At which share of La replaced by Y does the mean nearest-neighbour distance of LaHO (P4/nmm) come to 2.344 Å, within 0.006 Å? We answer this with PBE calculations in Quantum ESPRESSO 7.5. Calculations are available only at 0, 37.5, 50, 87.5 and 100 %.

The first run, at 50 %, gives 2.333 Å.

The result lies below the target. To establish the direction, a second run at 87.5 % is needed, and it gives 2.291 Å.

From the last two runs, a linear estimate puts the target at about 40 %. The closest available setting is 37.5 %, which gives 2.348 Å.

This result lies within the tolerance, which ends the search after three runs.